Calculations with PBEsol in GPAW 26.7.0 are used to determine the pressure at which NbBiO4 (Cmmm) has a lattice parameter a of 7.08 Å, to within 0.01 Å. Calculations are available only at the following settings: 0, 4, 8, 12 and 16 GPa.

We begin at 4 GPa, where the calculation yields 7.12 Å. The current value is too high, and the physics offers a clear guide here: pressure usually shortens the lattice parameters. Following this, the search turns to 8 GPa, where the value is 7.08 Å. The value falls within the tolerance, and the search stops here, having used two runs.